## Screening crystals that contain bismuth for a target maximum zone-centre phonon frequency without LO shift

Question: which of 14 crystals that contain bismuth has a maximum zone-centre phonon frequency without LO shift of 596.40 cm⁻¹, within 20.00 cm⁻¹? The maximum zone-centre phonon frequency without LO shift is calculated for one candidate at a time with PET-MAD-S 1.6 in UPET.

Known values of the mean nearest-neighbour distance, from earlier calculations, are as follows.

| candidate | structure | mean nearest-neighbour distance (Å) |
|---|---|---|
| TlBiTeSe | R3m | 3.0936 |
| NaBi | P4/mmm | 3.4192 |
| GaBi | zinc blende | 2.7527 |
| TaNbBi2 | Imm2 | 2.8662 |
| AuBi4 | Ccce | 2.9710 |
| InCu6Bi | Pmm2 | 2.5824 |
| HgSnBi2 | R3m | 2.8950 |
| SrPd2BiAs | I4mm | 2.7381 |
| Sr3Bi2O8 | R-3m | 2.0881 |
| Be3AlBi2P | P-6m2 | 2.3835 |
| Li2CuBi | Heusler | 2.7924 |
| K2CuBiBr6 | Fm-3m | 2.8895 |
| Cs2AgBiSb2 | P-4m2 | 3.3193 |
| LiMgBi | half-Heusler | 2.8030 |

Guided by earlier results for crystals that contain bismuth, where a larger mean nearest-neighbour distance mostly came with a lower maximum zone-centre phonon frequency without LO shift, the search picks candidates accordingly.

Starting with LiMgBi gives a maximum zone-centre phonon frequency without LO shift of 381.66 cm⁻¹. Next, InCu6Bi, picked for its smaller mean nearest-neighbour distance of 2.5824 Å because the last value was too low. It returns 207.57 cm⁻¹. Contrary to the trend, InCu6Bi moves the result away from the target. The search proceeds with mean nearest-neighbour distance as a rough guide only. Since the result falls short, Sr3Bi2O8 is chosen for its smaller mean nearest-neighbour distance of 2.0881 Å. Result: 720.17 cm⁻¹. With the result too high, the search moves to Be3AlBi2P, whose mean nearest-neighbour distance is 2.3835 Å, a larger value. It yields 584.25 cm⁻¹. Since this crystal fits, the search stops after four runs.